The question is which of the 8 crystals that contain antimony reaches an estimated Vickers hardness of 4.4 GPa within 0.1 GPa. Each candidate gets its own calculation with LDA in CP2K 2026.2.

Earlier calculations provide the formation energy of every candidate. The table shows them.

| candidate | formation energy (eV/atom) |
|---|---|
| Al4SbAs3 (P3m1) | −0.390 |
| AlGa2InSb4 (Pm) | −0.141 |
| Al3Ga3Sb2As3P (P31m) | −0.334 |
| GaIn2Sb3 (P3m1) | −0.107 |
| Al4SbAsP2 (Pmm2) | −0.450 |
| Ga4Sb2AsP (I-4) | −0.243 |
| Al3GaSb4 (Pm) | −0.174 |
| AlGaIn2Sb2As2 (Pmm2) | −0.188 |

In crystals that contain antimony, formation energy and estimated Vickers hardness mostly move in opposite directions, according to earlier results. So a higher formation energy points to a lower estimated Vickers hardness. This guides the choice.

Al4SbAsP2 goes first and gives 6.4 GPa.

The value is too high. So the next pick is AlGaIn2Sb2As2, whose formation energy is higher, at −0.188 eV/atom. It gives 4.4 GPa.

This is the crystal that was sought. The search ends.